# Finding the biaxial strain in the (0001) plane that gives SnSe2 (CdI2 type) a set maximum zone-centre phonon frequency without LO shift

Goal: a maximum zone-centre phonon frequency without LO shift of 247 cm⁻¹ ± 1 cm⁻¹ for SnSe2 (CdI2 type), by varying the biaxial strain in the (0001) plane. Calculations: PBE+D3(BJ), GPAW. The available settings are -2, -1, 0, +1 and +2 %, and no others.

First, at 0 %, the result is 241 cm⁻¹. Too low, so a probe at -1 % follows and gives 247 cm⁻¹. This lies within the tolerance. Done after two runs.